We have 12 crystals of space group P3m1 and want one with a minimum direct gap of 3.0 eV, within 0.1 eV. The minimum direct gap is calculated for one candidate at a time, with PBE+D3(BJ) using VASP. Before these calculations, the structures had been relaxed with another method, PBEsol.

We start from the mean atomic mass, which is known for all candidates. It is listed here:

| candidate | mean atomic mass (u) |
|---|---|
| AlGa2N3 | 34.74 |
| SiC | 20.05 |
| Cu2ICl | 72.36 |
| ZnCd2Te3 | 112.17 |
| NaLiS2 | 23.51 |
| CdZnS2 | 60.48 |
| MgZn3S4 | 43.59 |
| AlGaInAs3 | 72.72 |
| MgZnO2 | 30.42 |
| MgZn3TeS3 | 55.53 |
| Cu2AuI3 | 117.46 |
| Zn3SeS2 | 56.54 |

For crystals of space group P3m1, a higher mean atomic mass has mostly gone together with a smaller minimum direct gap in earlier results. We use this to decide which candidate to try.

The search starts with Cu2ICl, which gives 0.6 eV. That is too low, so the next candidate should have a lower mean atomic mass: SiC, at 20.05 u. It gives 2.9 eV. Since the result lies within the tolerance of the target, this is the crystal we were searching for.